Search over pressure for a chosen volume per atom of InAlN2 (P-4m2)

The task is to find the pressure at which InAlN2 (P-4m2) has a volume per atom of 12.44 Å³, to within 0.04 Å³. I use PBEsol in Quantum ESPRESSO for the runs. Only the following settings can be used for a run: 0, 1.5, 3 and 6 GPa.

The first run, at 0 GPa, gives 12.74 Å³. At this point the result was too high. It is known that pressure lowers the volume per atom, so the next run used 1.5 GPa and gave 12.63 Å³. A straight line through the last two runs reaches the target at about 4.1 GPa. The nearest available setting is 3 GPa, which gives 12.52 Å³. That moved toward the target without reaching it. I continue in the same direction to 6 GPa and get 12.32 Å³. Between the neighbouring settings 3 GPa and 6 GPa the result passes 12.44 Å³, but it lands within the tolerance at neither. The nearest result is 12.52 Å³, at 3 GPa. A straight-line estimate places the target at about 4.2 GPa.